## Matching a wanted defect formation energy among bismuth vacancies

Here the aim is to find, among 11 bismuth vacancies, one with a defect formation energy of 10.198 eV, within 0.400 eV. The calculations use PBEsol in the unnamed code and cover one candidate at a time.

Below, the outward shift of the neighbours of each candidate is given. All values stem from earlier calculations.

| candidate | crystal structure | defect | mean outward shift of neighbours (Å) |
|---|---|---|---|
| CaCdBi4O12 | Pm | Bi vacancy (site 1 of 2), cell of 35 atoms | 0.1 |
| LiBiO3 | R-3 | Bi vacancy, cell of 39 atoms | 0.3 |
| SnBi | Imm2 | Bi vacancy, +2.4% biaxial strain in the (100) plane, cell of 31 atoms | -0.2 |
| YBi | rock salt | Bi vacancy, cell of 31 atoms | 0.0 |
| Bi2SO2 | I4/mmm | Bi vacancy, cell of 24 atoms | 0.1 |
| KBi2SbO6 | R3 | Bi vacancy (site 1 of 2), cell of 39 atoms | 0.3 |
| Ge2BiSbTe5 | Cm | Bi vacancy, cell of 35 atoms | 0.0 |
| LaNiBi | half-Heusler | Bi vacancy, cell of 23 atoms | 0.2 |
| TiNiBi2Se6 | R3 | Bi vacancy (site 2 of 2), cell of 29 atoms | -0.1 |
| NaTi2BiO6 | R3 | Bi vacancy, cell of 39 atoms | 0.1 |
| Bi3SbTe6 | – | Bi vacancy (site 3 of 3), sheet, cell of 19 atoms | 0.2 |

Among bismuth vacancies, the outward shift of the neighbours and the defect formation energy mostly rise together. So a larger outward shift of the neighbours points to a higher defect formation energy. This guides the next choice.

The search starts with the Bi vacancy in NaTi2BiO6. It gives 5.484 eV.

Since this is too low, the Bi vacancy in LiBiO3 is chosen next. Its outward shift of the neighbours, 0.3 Å, is larger. It gives 10.126 eV.

The value is close enough to 10.198 eV. This crystal is therefore the answer.